Finding the share of Sn replaced by Ge that gives Sn3SeS5 (single layer) the wanted band gap

The question addressed here is at which share of Sn replaced by Ge the band gap of Sn3SeS5 (single layer) reaches 0.6 eV, within 0.1 eV, and calculations with Quantum ESPRESSO at the PBE level are used to answer it. Calculations are available only at 0, 33.3, 66.7 and 100 %, so the answer has to be drawn from these settings.

The first run, at 66.7 %, gives 0.8 eV.

This value is too high, and since a single run cannot show which direction to take, a second run is made at 0 %, giving 1.4 eV.

A linear estimate based on the two latest runs gives roughly 89 %, and the calculation at the closest available setting, 100 %, returns 0.6 eV.

The search is complete after three runs: 100 % gives 0.6 eV, which meets the target.

All of the runs mentioned in this section appear in the table below, listed in the order they were performed.

| share replaced (%) | band gap (eV) |
|---|---|
| 66.7 | 0.8 |
| 0 | 1.4 |
| 100 | 0.6 |